We want the biaxial strain in the (001) plane at which AlCu2BS4 (I-4) has a band gap of 2.211 eV, within 0.008 eV. To find it, runs are made with r2SCAN in the unnamed plane-wave code. Only the settings -0.8, 0, +0.8 and +1.6 % are available for calculation.

The search starts at 0 %. The result there is 2.148 eV.
The value is too low. A single run cannot tell us in which direction to move, so we try −0.8 % next, which gives 2.212 eV.
Since this is close enough to 2.211 eV, the search ends at this point.